Search among crystals that contain tungsten for a target Fermi velocity

A Fermi velocity of 8.089 ×10⁵ m/s, within 0.200 ×10⁵ m/s, is the target of this search among 14 crystals that contain tungsten. For each candidate, the Fermi velocity is obtained from a separate LDA calculation in SIESTA. The crystal structures used here had been relaxed beforehand with PBEsol. The following table gives the known mean atomic mass of every candidate.

```
candidate	structure	mean atomic mass (u)
TaW2	CdI2 type	183
WSiC2	R3m	59
WMo2	I4/mmm	125
Mn2AlW	Heusler	80
WMo2	Fmmm	125
WN	wurtzite	99
NbWMo2	Cmmm	117
TiWN	P3m1	82
W2Mo	CdI2 type	155
TaWN2	P3m1	98
Ni2CuW	Heusler	91
WMo	Cmmm	140
WN	WC type	99
TiWC	P3m1	81
```

Candidates are selected using a trend found in earlier results for crystals that contain tungsten: those with a higher mean atomic mass mostly have a higher Fermi velocity. The first candidate is Ni2CuW, for which a Fermi velocity of 2.438 ×10⁵ m/s is obtained. A higher mean atomic mass is sought in the next candidate because the last result lies below the target. This leads to TaW2, with 183 u, which gives 7.928 ×10⁵ m/s. With this result inside the tolerance, the crystal is identified as the one sought, after two runs.